Which of 10 crystals of space group I4/mmm has a volume per atom of 20.489 Å³, within 0.500 Å³? The volume per atom is calculated with r2SCAN+rVV10 in VASP 6.6.1, one candidate at a time. The table below lists the mean atomic mass of every candidate, known beforehand.

```
candidate  mean atomic mass (u)
Hf2CS2                    86.62
HfAu2                    190.81
Hf2Ag                    154.95
HfNi2Si2                  70.41
Pd5B                      90.48
PdP2                      56.12
PtBi2                    204.35
Sc2InN3                   41.13
Na2PtH4                   35.01
PdPb2                    173.61
```

For crystals of space group I4/mmm, earlier results link mean atomic mass and volume per atom: where the mean atomic mass is higher, the volume per atom is mostly larger. This trend guides the choice.

The first candidate is Sc2InN3, with a volume per atom of 11.828 Å³.

The result is too low. With a higher mean atomic mass of 154.95 u, Hf2Ag is next and gives 20.157 Å³.

That meets the tolerance. The search ends here after two runs.